In this search, the setting that changes is the share of Ge replaced by Si, and the goal is a density of 2.31 g/cm³ for Ge (diamond), within 0.10 g/cm³. All runs use PBE in the unnamed plane-wave code. Only the following settings can be computed: 0, 12.5, 62.5, 75 and 100 %.

The first run, at 0 %, gives 5.04 g/cm³. The first run already used a setting at one end of the available range, and its result came out too high. That leaves only settings on one side to try, so the next run uses 12.5 %. It gives 4.76 g/cm³. Continuing in the same direction, to 75 %, gives 3.08 g/cm³, since the previous step had not gone far enough. The result has moved toward the target but has not reached it, so we continue to 100 % and get 2.28 g/cm³. The target of 2.31 g/cm³ has now been reached closely enough, and the search finishes after four runs.